The workflow varies the shear strain between [100] and [010] for Y2ScInN4 (Pmmm). It stops when the calculated band gap is within 0.009 eV of 0.489 eV. All runs use LDA in CP2K. Calculations are restricted to the settings 0, +2.25, +4.5 and +6.75 %.

Run one uses 0 %. It yields 0.527 eV. With +4.5 %, the second run gives 0.425 eV. It is chosen because the first run, made at the end of the range, gave a value that is too high. Only one side of the range was left to search.

A linear estimate from the last two runs puts the target near +1.7 %. The closest setting that can be used is +2.25 %. It gives 0.488 eV. This value lies within the tolerance. The search is complete after three runs.